This search looks for the strain along [010] under uniaxial stress at which the uniaxial stress of Cd2TeSe (Cm) equals -1.3 GPa, to within 0.1 GPa. All runs are done with r2SCAN in VASP. A run can be set up at -3, -1.5, +1.5 and +3 %, but not at any other setting.

The first setting is +1.5 %, and it gives 0.6 GPa. The current result is too high, and more stretching needs more tensile stress. The search therefore continues with -3 %, which gives -1.3 GPa. This is within the tolerance. The search is complete.